## Determination of the thickness of a film with (001) faces that sets the electron affinity of MgO (rock salt)

Calculations with r2SCAN in VASP determine which thickness of a film with (001) faces brings the electron affinity of MgO (rock salt) to 1.151 eV, within 0.009 eV. The geometries had been relaxed with PBEsol before the present calculations. The settings at which a run can be performed are 4.2, 8.4, 12.6 and 16.8 Å, and no intermediate values are available.

At 16.8 Å, the first calculation yields 1.128 eV. Because the starting setting lies at the edge of the range and its result is too low, the remaining settings all lie on one side. Of these, 8.4 Å is run next and yields 1.230 eV. Between 8.4 Å and 16.8 Å the value crosses the target. At 12.6 Å the result is 1.151 eV. The value is within the tolerance. The search ends.